The question addressed here is which thickness of a film with (110) faces yields an ionisation energy of 5.28 eV for InAs (zinc blende), within 0.01 eV. It is answered by HSE06 calculations in VASP 6.6.1. Prior to these calculations, all structures had been relaxed with r2SCAN. Runs are possible at 4.3, 8.6, 12.9 and 17.2 Å only, and no other settings were considered.

A first run at 4.3 Å gives 5.50 eV. With the first run placed at the extreme setting and its value too high, all remaining candidates lay on one side. Of these, 8.6 Å was calculated next and yielded 5.28 eV. This result meets the target within the tolerance. The search was accordingly concluded, two runs having been made in all.